Search among crystals that contain gallium for a target density

To identify a crystal with a density of 4.24 g/cm³ (tolerance 0.30 g/cm³) among 10 crystals that contain gallium, candidates were calculated sequentially with r2SCAN in VASP. The following table lists the candidates with their mean atomic masses, which are known beforehand.

| candidate | structure | mean atomic mass (u) |
|---|---|---|
| Al5GaAs2N4 | P31m | 34.21 |
| GaIn2N3 | I4/mmm | 56.90 |
| AlGa3InAsP4 | Cm | 54.98 |
| Ta4V6GaSi | P-3m1 | 93.94 |
| Ga4Sb3As | Cm | 89.89 |
| TaGa | P4/mmm | 125.34 |
| NaGaHg2Se3S | Cm | 95.36 |
| GaCd2AgSe4 | I-42m | 89.79 |
| GaInAsN | R3m | 68.37 |
| Ga7Sb2As5 | R3m | 79.01 |

For crystals that contain gallium, earlier results indicate that a higher mean atomic mass mostly goes with a higher density. The next candidate is chosen on this basis. First run: Ga4Sb3As, with a density of 5.47 g/cm³. Above target. Next is Ga7Sb2As5, with a lower mean atomic mass (79.01 u). Result: 5.36 g/cm³. The result exceeds the target. The next candidate has a lower mean atomic mass: GaInAsN (68.37 u), which gives 5.93 g/cm³. The result for GaInAsN moved away from the target, contrary to the rule of thumb, so the mean atomic mass is not the only factor. The search continues. Since the value is above the target, AlGa3InAsP4 is chosen next for its lower mean atomic mass of 54.98 u. It yields 4.20 g/cm³. This meets the target of 4.24 g/cm³, so the search ends with this crystal after four runs.